Among 12 sheets that contain zirconium, a crystal is sought whose ionisation energy equals 5.9 eV, within 0.1 eV. Each candidate is calculated in turn with LDA in VASP.

The following table lists the mean nearest-neighbour distance of each candidate, known from earlier calculations.

\begin{tabular}{lrr}
\hline
candidate & form & mean nearest-neighbour distance (Å) \\
\hline
ZrSe2 & 3 layers & 2.660 \\
ZrHfP2I2 & single layer & 2.701 \\
ZrSnS4 & single layer & 2.535 \\
ZrS2 & single layer & 2.535 \\
ZrHfPtS6 & single layer & 2.431 \\
ZrSeS & 2 layers & 2.576 \\
Zr2HfSe6 & single layer & 2.641 \\
Zr2PtSnS8 & single layer & 2.444 \\
Zr4Se3S5 & single layer & 2.560 \\
ZrO2 & single layer & 2.095 \\
ZrTiSn2S8 & single layer & 2.450 \\
Zr2PtSe6 & single layer & 2.562 \\
\hline
\end{tabular}

Among sheets that contain zirconium, a larger mean nearest-neighbour distance has mostly gone with a lower ionisation energy in earlier results. The choice of candidate follows this.

1. The first candidate is ZrTiSn2S8, with a calculated ionisation energy of 6.7 eV.
2. A larger mean nearest-neighbour distance is needed after this high result, and ZrSeS, at 2.576 Å, is calculated next, giving 5.9 eV.

With this value inside the tolerance, the search is complete after two runs.